This section searches for the biaxial strain in the (001) plane that brings the Drude plasma energy of Pt2Si (I4/mmm) to 7.43 eV, within 0.06 eV. All runs use PBEsol in Quantum ESPRESSO. Only the settings -3, -1.5, 0, +1.5 and +3 % are open to us for calculations.

We begin with a run at 0 %, which gives 7.24 eV. We are below the target but cannot yet tell which way to go, so we run at +1.5 % as well. This gives 6.85 eV. The last change takes us the wrong way. We therefore switch to −3 %, on the other side, and obtain 7.88 eV. The last two runs suggest, by a straight line, that the target lies at about −1.0 %. We therefore run at −1.5 %, the closest available choice, and get 7.44 eV. The result falls within the tolerance, so no further run is needed.

Here are all the runs described above, listed from first to last:

```
strain (%)	Drude plasma energy (eV)
0	7.24
1.5	6.85
-3	7.88
-1.5	7.44
```